The question was at which pressure the band gap of Ta2O5 (I4/mmm) reaches 1.790 eV, to within 0.010 eV. I've tried to answer it with PBEsol calculations in VASP. I should mention that I'm limited to 0, 2.5, 5 and 10 GPa, and runs at any other setting aren't possible.

The first run, at 0 GPa, gave 1.590 eV. The first run used a setting at one end of the range, and its result was too low. That leaves only the settings on one side, so I tried 5 GPa next, which gave 1.683 eV. Going by a straight line through the two most recent runs, the target should lie near 10.8 GPa. I used the nearest available setting, 10 GPa, which gave 1.792 eV. That falls within the tolerance, so no further runs were needed.